Task: find the share of Sb replaced by As that brings the band gap of Ga2SbP (P-4m2) to 0.21 eV. The result may deviate by 0.04 eV. We compute with PBE in VASP. The available settings are 0, 33.3, 66.7 and 100 %. No others can be used.

First run: at 66.7 %, the value is 0.49 eV. Too high. A single run cannot show the direction. The next run is at 0 %. It yields 0.00 eV. From the last two runs, a straight line gives about 29 %. We take 33.3 %, the nearest setting. It returns 0.21 eV. That lies within the tolerance. The search took three runs.